We want to find the share of S replaced by Se at which CdHg5S6 (Pm) has a mean nearest-neighbour distance of 2.564 Å, give or take 0.003 Å. The runs use SevenNet-0+D3(BJ) in SevenNet 0.13.0. The choice is limited to 0, 16.7, 50, 83.3 and 100 %. Runs at other settings are not possible.

We start at 83.3 % and obtain 2.609 Å. This is too high, and one run does not tell us which way to go, so a second run is made at 100 %. It gives 2.671 Å. That step moved away from the target. The next run is at 50 %, on the other side, and gives 2.593 Å. From the last two runs, a linear estimate gives about 31 %. At 16.7 %, the nearest available setting, the result is 2.565 Å. The result lies within the tolerance, which completes the search after four runs.